# Which of the crystals of space group P3_221 has the wanted band gap

The task is to find, among 8 crystals of space group P3_221, one with a band gap of 2.83 eV, to within 0.20 eV. Each candidate is calculated separately with GLLB-SC in GPAW 26.7.0. The crystal structures were relaxed beforehand with r2SCAN, a different method from the one used for the values here. The mean atomic mass of each candidate is already known and is listed in the table below.

```
candidate  mean atomic mass (u)
Te                        127.6
Se                         79.0
HgTe                      164.1
S                          32.1
HgS                       116.3
HgSe                      139.8
TiO2                       26.6
SiO2                       20.0
```

For crystals of space group P3_221, previous results suggest a simple guide: where the mean atomic mass is higher, the band gap is mostly smaller. The candidates are picked with this in mind. First calculated is HgTe, and the result is 1.19 eV. Because this is too low, we try HgSe, which has a lower mean atomic mass (139.8 u), and obtain 1.81 eV. A linear estimate through the last two results gives a mean atomic mass of about 99.8 u. Next is HgS, with 116.3 u, the closest among the remaining candidates. The result is 2.76 eV. This crystal meets the target of 2.83 eV, and the search stops after three runs.